On the dependence of the volume per atom of Pt2SiGe (P2_1/m) on biaxial strain in the (001) plane

The aim is to find, by calculation with AM05 in SIESTA, the biaxial strain in the (001) plane for which the volume per atom of Pt2SiGe (P2_1/m) equals 15.50 Å³ within 0.01 Å³. Calculations are available at -0.5, 0, +0.5 and +1 % and at no other settings.

The first run, at 0 %, gives 15.58 Å³.

The value so far is too high. Since stretching a crystal usually gives it more volume, the next setting is -0.5 %, which gives 15.50 Å³.

Since this falls within the tolerance, the search is complete.